The task is to find a crystal with a maximum zone-centre phonon frequency without LO shift of 370.5 cm⁻¹ among 12 crystals of space group R3m. A result within 20.0 cm⁻¹ counts. We run PBE+D3(BJ) in VASP, one candidate at a time.

We already know the volume per atom of every candidate from earlier calculations. Here they are.

| candidate | volume per atom (Å³) |
|---|---|
| As2Te2Se | 25.18 |
| GaInSe3 | 25.43 |
| GaInSe2 | 26.81 |
| Bi2TeSeS | 28.96 |
| SbAsTeSe2 | 25.69 |
| GaS | 21.39 |
| GaInSb2 | 31.91 |
| LiAlNCl | 11.92 |
| AlBPN | 11.36 |
| Mg2AsI | 30.64 |
| WPBr | 18.38 |
| Cd2PI | 31.12 |

Among crystals of space group R3m, a larger volume per atom mostly goes with a lower maximum zone-centre phonon frequency without LO shift. This guides our choice.

We begin with Mg2AsI. Its calculated maximum zone-centre phonon frequency without LO shift is 349.4 cm⁻¹. Since the value is too low, a crystal with a smaller volume per atom is chosen next. This is Bi2TeSeS, with 28.96 Å³, and it gives 204.5 cm⁻¹. Bi2TeSeS did not behave as the rule of thumb predicts. Its result lies further from the target. So more than the volume per atom is at play. On to the next step. With the result below the target, the search moved to GaS, whose volume per atom is smaller at 21.39 Å³, and obtained 359.4 cm⁻¹. This crystal meets the target, 370.5 cm⁻¹, and we stop after three runs.